# A search among crystals that contain tellurium for a wanted value of volume per atom

Among 11 crystals that contain tellurium, I looked for one with a volume per atom of 22.60 Å³ (within 0.40 Å³), calculating candidates one by one with LDA in SIESTA 5.4.2. Below, the candidates are listed with their mean atomic mass, known in advance.

```
candidate       structure  mean atomic mass (u)
GeSnTe2            Pmn2_1                111.63
Al5Ga2InTe3Se5         Pm                 72.93
ZrWTeS3              P3m1                 83.14
Zn5Te2SeS2            R3m                 72.52
GeSnBi4Te8           C2/m                146.29
HfTe5                Cmcm                136.08
LiInBi8Te14          P2/m                149.17
Zn2Hg2TeSe3            Pm                112.06
TiMoTe2Se2          P-6m2                 92.83
Sn3TeS2            I4/mmm                 91.31
NaIn2CuTe2Se2          C2                 91.16
```

As a guide, earlier results for crystals that contain tellurium suggest that a higher mean atomic mass usually goes with a larger volume per atom, and candidates are chosen on that basis. The first candidate is HfTe5, with a calculated volume per atom of 31.69 Å³. Since the result is above the target, I chose a crystal with a lower mean atomic mass, namely Al5Ga2InTe3Se5 (72.93 u), which gave 26.82 Å³. That is too high, so the next candidate should have a lower mean atomic mass: Zn5Te2SeS2, at 72.52 u. It gave 22.38 Å³. This crystal is therefore the one that was sought.